**Searching crystals that contain bismuth for one with the wanted formation energy**

Here is the search for a formation energy of −0.92 eV/atom, within 0.07 eV/atom, among 10 crystals that contain bismuth. The formation energy was calculated for one candidate at a time, with PBEsol in Quantum ESPRESSO 7.5.

Here are the volumes per atom of the candidates, as known from previous calculations:

| candidate | structure | volume per atom (Å³) |
|---|---|---|
| Pt2BiP3 | P2_1 | 17.72 |
| Li5BiO | F-43m | 17.08 |
| ScBiO3 | P3m1 | 13.14 |
| CaMg2BiP | P3m1 | 25.11 |
| LiCr4BiO8 | I-4m2 | 11.08 |
| ScAl2BiO6 | P-3m1 | 11.44 |
| TaRuBi | half-Heusler | 20.23 |
| GaInBi2O6 | P-6m2 | 14.35 |
| CaBi3 | Cu3Au type | 29.70 |
| BaBiS2Br | I4mm | 31.42 |

For crystals that contain bismuth, previous results suggest that where the volume per atom is larger, the formation energy is mostly higher too. I let that guide the search.

I started with Pt2BiP3, which came out at −0.46 eV/atom. Too high, so I moved to a crystal with a smaller volume per atom, namely GaInBi2O6 (14.35 Å³), which gave −1.42 eV/atom. A linear estimate based on the last two runs points to a volume per atom of about 16.11 Å³, so I took Li5BiO, whose volume per atom of 17.08 Å³ is the nearest remaining. It gave −0.90 eV/atom. So this is the crystal in question, and the search ended after three runs.